Screening of crystals of space group Fmm2 that contain selenium for volume per atom

Among 12 crystals of space group Fmm2 that contain selenium, a crystal with a volume per atom of 31.671 Å³ within 0.400 Å³ is sought. The volume per atom is obtained for one candidate after another from PET-OMat-S calculations in UPET. The mean atomic mass of each candidate is already known and is listed below.

| candidate | mean atomic mass (u) |
|---|---|
| Ga2In2Te3Se | 103.86 |
| CdAg2SnTe2Se2 | 107.50 |
| Zn2Hg2TeSe3 | 112.06 |
| Zn4Cd4TeSeS6 | 69.38 |
| Li2VSe2 | 44.55 |
| Ag2HgSnSe2S2 | 94.64 |
| Rb2Pt3Se2S2 | 108.69 |
| Ga2Tl2Te3Se | 126.25 |
| TiZnCu2Se2S2 | 57.80 |
| Zn3CdSe2S2 | 66.33 |
| MnCu2SnSe2S2 | 65.35 |
| Zn2Cd2Se3S | 78.07 |

Previous results for crystals of space group Fmm2 that contain selenium suggest that a higher mean atomic mass is mostly accompanied by a larger volume per atom. The next candidate is chosen on this basis. The first candidate is Ga2In2Te3Se, whose volume per atom comes out as 30.375 Å³. With the result too low, a candidate with a higher mean atomic mass is selected, namely Zn2Hg2TeSe3 at 112.06 u. It yields 28.483 Å³. The calculation for Zn2Hg2TeSe3 runs against the rule of thumb, moving the result away from the target. Other influences besides the mean atomic mass must be present. The search continues. Since the result falls short of the target, the next candidate should have a higher mean atomic mass. This is Ga2Tl2Te3Se (126.25 u), which gives 31.439 Å³. This is the crystal that was sought, and the search ends.